Search among 14 point defects in crystals that contain zinc for a maximum gap near the Fermi level of 1.396 eV, within 0.100 eV. Each candidate is calculated separately with r2SCAN, using the unnamed code. For each candidate, the distance to the site's neighbours is already available from previous calculations:

| candidate | crystal structure | defect | mean distance to neighbours (Å) |
|---|---|---|---|
| CaZnC2O6 | R-3 | B-doped, cell of 40 atoms | 1.361 |
| Zn2Ge2As3P | C2 | In-doped, cell of 32 atoms | 2.574 |
| Zn7CdS8 | P3m1 | 4.17% P | 2.313 |
| Zn2Si2As3P | C2 | Ga-doped, cell of 48 atoms | 2.407 |
| MgZnSe2 | R3m | Ga-doped, cell of 28 atoms | 2.605 |
| Mg2ZnCd2HgTe6 | C2 | Bi-doped, cell of 36 atoms | 3.049 |
| ZnSnAs2 | I-42d | P-doped, cell of 32 atoms | 2.469 |
| ScZnAlO4 | R3m | Si-doped, cell of 28 atoms | 1.755 |
| TiZnO3 | R-3 | Sn-doped, cell of 40 atoms | 2.066 |
| ZnCd3SeS3 | Ima2 | Au-doped, cell of 32 atoms | 2.510 |
| ZnSnP2 | I-42d | Si-doped, cell of 32 atoms | 2.483 |
| MgZn2Te3 | Cm | 16.7% Al | 2.665 |
| ZnTe | zinc blende | 6.25% Ga | 2.776 |
| ZnSiP2 | I-42d | In-doped, cell of 32 atoms | 2.495 |

Within point defects in crystals that contain zinc, earlier results show that candidates with a larger distance to the site's neighbours mostly have a smaller maximum gap near the Fermi level. The next candidate is chosen accordingly.

We start with Sn-doped TiZnO3. The result is 3.509 eV. To lower the result, ZnTe with 6.25% Ga is taken next, with a larger distance to the site's neighbours of 2.776 Å. It gives 1.359 eV. The result is within the tolerance, so this is the crystal that was looked for.